At which strain along [010] under uniaxial stress does the mean nearest-neighbour distance of ZrHf2TaO8 (Amm2) reach 2.0613 Å, within 0.0008 Å? Calculations with PET-OMat-S in UPET answer this. The calculations are limited to -4.5, -3, -1.5 and 0 %.

The run at 0 % comes first and gives 2.0712 Å.
With the value too high and given that stretching a crystal usually moves its atoms apart, the search continues at −3 %: 2.0610 Å.
That matches 2.0613 Å within tolerance, so the search stops here, after two runs.
Between the runs, an interpolation puts exactly 2.0613 Å near −2.91 %.